Search over biaxial strain in the (010) plane for a wanted mean nearest-neighbour distance of LaGaO3 (Imma)

The aim of this search is to find the biaxial strain in the (010) plane at which the mean nearest-neighbour distance of LaGaO3 (Imma) reaches 2.0319 Å, within 0.0010 Å. Each setting is checked by a calculation with PBEsol in Quantum ESPRESSO. The available settings are -2.4, -1.6, -0.8 and 0 %, and runs at any other setting are not possible.

At 0 %, the starting point, the result is 2.0562 Å. The value obtained so far is too high. Because stretching a crystal usually moves its atoms apart, the search moves to -0.8 %, which gives 2.0476 Å. A straight line through the last two runs reaches the target at about -2.26 %. The nearest available setting is -2.4 %, which gives 2.0323 Å. The result is within the tolerance, so the workflow accepts it and stops the search.